Our aim was to locate the biaxial strain in the (010) plane at which Mg2CdHgTe4 (Cm) has a band gap of 0.79 eV, allowing a deviation of 0.01 eV, and we did this through a series of PBE calculations in Quantum ESPRESSO 7.5. The set of settings we were able to run comprises -1, 0, +1 and +2 % and nothing else.

The search opened with a run at 0 %, which gave 0.87 eV. Since the value was above the target and one run alone gave no indication of direction, we tried -1 % next and obtained 0.89 eV. The direction turned out to be wrong, so the following run went the other way, to +2 %, where we found 0.71 eV. Following a straight line through the previous two results, we expected to meet the target at about +0.7 %. The closest available setting, +1 %, gave 0.79 eV. The result matches the target of 0.79 eV within the tolerance, and with four runs made the search was finished.